The strain along [1-100] under uniaxial stress at which the mean nearest-neighbour distance of GaInS2 (P-6m2) attains 2.4395 Å, to within 0.0007 Å, is to be determined. For this purpose, calculations are carried out with PBE+D3(BJ) using GPAW. The settings open to calculation are restricted to -2.25, -1.5, -0.75 and 0 %.

A value of 2.4449 Å results from the first run, at 0 %.

The value obtained so far is too high. Since stretching a crystal usually moves its atoms apart, the next run is made at -0.75 %, which gives 2.4398 Å.

The deviation from the target of 2.4395 Å is within the tolerance, so the search stops here, after two runs in all.